Tuning the maximum zone-centre vibration frequency of AlP (R-3m) by share of P replaced by As

For AlP (R-3m), we look for the share of P replaced by As that gives a maximum zone-centre vibration frequency of 426.0 cm⁻¹ within 5.0 cm⁻¹, using PBE calculations in VASP. Runs are possible only at 0, 25, 50, 75 and 100 %, and the search therefore stays within this set.

We begin with a run at 50 %. It gives 413.4 cm⁻¹. This is too low, and one run does not show which way to go, so we make a second run at 25 %. It gives 437.9 cm⁻¹. No setting meets the tolerance. The results for 25 % and 50 %, which are neighbours, bracket the target of 426.0 cm⁻¹. We report 25 %, with 437.9 cm⁻¹, as the closest, and linear interpolation places the target near 37 %.